### Screening crystals that contain oxygen by density

Goal: among 10 crystals that contain oxygen, one with a density of 6.717 g/cm³, within 0.100 g/cm³. Candidates run one by one with PET-OMAD-S in UPET.

Mean atomic mass is known for all candidates and listed here:

| candidate | mean atomic mass (u) |
|---|---|
| WSnO5 (Pm) | 54.65 |
| VBi2PO8 (I-4) | 52.32 |
| TaSbO5 (I4mm) | 54.67 |
| SrCa5V4O14 (Amm2) | 29.82 |
| W3SiO8 (Immm) | 58.97 |
| YNbO4 (C2/c) | 40.97 |
| HfTiGe2O8 (Immm) | 41.63 |
| RbBe2BO3F2 (R32) | 22.26 |
| Ti4Pb2O9F2 (C2/m) | 46.34 |
| ScNbN2O (Cmmm) | 36.38 |

Among crystals that contain oxygen, a higher mean atomic mass has mostly gone with a higher density in earlier results. The choice follows this.

Beginning with Ti4Pb2O9F2, the result is 6.250 g/cm³.

The value lies below the target, and a candidate with a higher mean atomic mass is taken: WSnO5 (54.65 u), which gives 6.653 g/cm³.

That meets the target. The search ends with this crystal after two runs.